The task is to find the biaxial strain in the (001) plane for which the volume per atom of Si3Ge3N8 (Cc) equals 12.002 Å³, allowing 0.020 Å³. Runs are done with CHGNet 0.3.0 in the chgnet package. We are restricted to 0, +1, +2 and +3 %. Any other setting cannot be run.

Starting at 0 % gives 11.723 Å³.

As the value is too low and stretching a crystal usually gives it more volume, the search moves to +1 %. This gives 11.867 Å³.

From a linear estimate the target lies at about +1.9 %. The run at +2 %, as near as is available, gives 12.011 Å³.

Inside the tolerance, so search finished. Total: three runs.